This section follows a search for the biaxial strain in the (0001) plane that brings the density of AlBiO3 (R3m) to 8.42 g/cm³, with a tolerance of 0.01 g/cm³, based on PBEsol runs in Quantum ESPRESSO. Runs are available at 0, +0.5, +1 and +1.5 % and at no other settings, which means the setting in question can only be one of these.

The initial run is made at 0 % and gives 8.53 g/cm³. It is known that stretching a crystal usually lowers its density. With the current value too high, this pointed the search toward +0.5 %, and the run there gave 8.46 g/cm³. A linear estimate from the last two results places the target near +0.79 %. The closest setting available is +1 %, where the value is 8.39 g/cm³. Here the search stops short of success: the target 8.42 g/cm³ lies between the results for +0.5 % and +1 %, with no setting in between, and neither result is within the tolerance. The closer one is +1 %, at 8.39 g/cm³, and linear interpolation suggests about +0.79 %.

For reference, the runs discussed so far are listed below in chronological order.

| strain (%) | density (g/cm³) |
|---|---|
| 0 | 8.53 |
| 0.5 | 8.46 |
| 1 | 8.39 |